We determine the biaxial strain in the (0001) plane at which the band gap of LiGaS2 (P-3m1) reaches 2.584 eV to within 0.020 eV, using G0W0@PBE calculations performed with VASP 6.6.1. The geometries used here were obtained from an earlier relaxation with PBEsol. The set of settings at which runs were possible comprises -3, -1.5, 0, +1.5 and +3 % and no others.

A first calculation is made at -1.5 %, giving 2.368 eV.

The result falls short of the target. As the direction of the dependence is not yet known, a further run at 0 % is performed, yielding 2.460 eV.

A straight line through the last two runs reaches the target at approximately +2.0 %. The nearest available setting, +1.5 %, gives 2.529 eV.

A linear estimate based on the last two runs places the target near +2.7 %. The closest available setting is +3 %, which yields 2.576 eV.

The result agrees with the target of 2.584 eV within the tolerance, which concludes the search.